Using PBEsol in the unnamed plane-wave code, we looked for the share of Ga replaced by In at which the density of AlGa2SbAs2 (P3m1) equals 5.090 g/cm³ to within 0.010 g/cm³. Runs are only possible at the following settings: 0, 16.7, 66.7, 83.3 and 100 %.

At 0 %, the first calculation yields 4.913 g/cm³. The first run used the setting at the very end of the range, and its result came out too low. That leaves only the settings on one side of it, so the next run used 16.7 %, which gave 4.973 g/cm³.

A straight line through the last two runs reaches the target at about 49 %. The nearest available setting is 66.7 %, and it gives 5.088 g/cm³. The result is within the tolerance, which completes the search after three runs.